An electron affinity of 4.3 eV, within 0.1 eV, was sought among 8 films that contain cadmium by calculating one candidate at a time with r2SCAN in VASP. Before the present calculations, all structures had been relaxed using PBE. Earlier calculations have provided the band gap for each candidate. These values are given below.

```json
[
  {"candidate": "ZnCd2SeS2(11-20)", "crystal structure": "P3m1", "film": "8.3 Å", "band gap (eV)": 2.10},
  {"candidate": "ZnCdSeS(11-20)", "crystal structure": "P3m1", "film": "4.1 Å", "band gap (eV)": 2.92},
  {"candidate": "Cd3Hg2Te4Se(100)", "crystal structure": "I-4m2", "film": "9.3 Å", "band gap (eV)": 1.18},
  {"candidate": "CdPdO2(110)", "crystal structure": "Pmna", "film": "3.5 Å", "band gap (eV)": 0.88},
  {"candidate": "Cd2TeSe(11-20)", "crystal structure": "P3m1", "film": "9.1 Å", "band gap (eV)": 1.84},
  {"candidate": "CdSnO3(100)", "crystal structure": "C2/m", "film": "11.6 Å", "band gap (eV)": 1.21},
  {"candidate": "HgCdSe2(11-20)", "crystal structure": "P3m1", "film": "6.6 Å", "band gap (eV)": 1.62},
  {"candidate": "MgCd2Te3(11-20)", "crystal structure": "P3m1", "film": "9.3 Å", "band gap (eV)": 2.15}
]
```

In the search, use was made of the tendency, seen in earlier results for films that contain cadmium, of a larger band gap to go mostly with a smaller electron affinity.

The first candidate is ZnCdSeS(11-20), whose electron affinity was calculated as 3.5 eV. Too low a result led to the choice of a crystal with a smaller band gap, namely MgCd2Te3(11-20) (2.15 eV), which yielded 3.6 eV. This result is too low, so a candidate with a smaller band gap was taken next: Cd2TeSe(11-20), with a band gap of 1.84 eV. It gave 4.0 eV. A straight line through the last two results places the target at a band gap of about 1.61 eV. Of the remaining candidates, HgCdSe2(11-20) comes nearest (1.62 eV), and it gave 4.3 eV. With this, the sought crystal was found after four runs in total.